Which of the 12 crystals of space group R3 has a band gap within 0.100 eV of 4.637 eV? I calculated the candidates in turn with WC, using SIESTA.

For each candidate, the volume per atom from earlier calculations is as follows.

```
candidate	volume per atom (Å³)
Al3GaSe6	20.872
Al3GaO6	8.950
ScIn3O6	12.666
Al3GaS6	17.656
La5ScO9	15.600
Y2ScAlO6	12.030
HfCd2SnO6	13.069
KNaNb2O6	12.661
HfZn2SiO6	9.999
ZnCd5Te6	33.376
La5YO9	15.640
ScAlGaInS6	19.666
```

Earlier results for crystals of space group R3 show that those with a larger volume per atom mostly have a smaller band gap, and this is used to guide the choice of candidates. The first candidate is HfZn2SiO6, with a calculated band gap of 3.505 eV. The value is too low. Moving to a smaller volume per atom, the next candidate was Al3GaO6, with 8.950 Å³, and it gave 4.539 eV. That matches the target of 4.637 eV, so this crystal is the one looked for.